Selecting one of the crystals that contain scandium by its volume per atom

Calculations with MACE-MPA-0 in MACE were made one candidate at a time to find which of 13 crystals that contain scandium had a volume per atom of 13.80 Å³, with a tolerance of 0.20 Å³. The table below lists the mean atomic mass of the candidates, which was known before the search began.

```
candidate           mean atomic mass (u)
Sc4AlIn2N7 (Imm2)                   38.2
ScHO (Fddd)                         20.7
YSc2InN4 (P2/m)                     43.7
LaYSc2O6 (Fm-3m)                    41.4
Sr2ScTaO6 (P4/mmm)                  49.7
Sc2Al5BN8 (P3m1)                    21.7
Sc2ZrPbO6 (Pmn2_1)                  48.4
ScZr2Ru3P3 (Amm2)                   69.3
Sc3AlO (Pm-3m)                      35.6
Sc2AgAuO4 (P-6m2)                   57.3
ScAs (zinc blende)                  59.9
Sc2AlInN4 (P3m1)                    36.0
Sc2GaCo (P4/mmm)                    54.6
```

Among crystals that contain scandium, a higher mean atomic mass had mostly gone with a larger volume per atom in earlier results. The choice of candidates followed this trend.

A first calculation, for ScZr2Ru3P3, gave a volume per atom of 15.30 Å³. As the value was above the target, Sc2AgAuO4 was calculated next, having a lower mean atomic mass, 57.3 u. It gave 14.29 Å³. A linear estimate from the last two results placed the target near a mean atomic mass of 51.5 u. The closest remaining candidate was Sr2ScTaO6, with 49.7 u, which gave 13.72 Å³. It was thus the crystal that had been looked for, with a result matching the target of 13.80 Å³.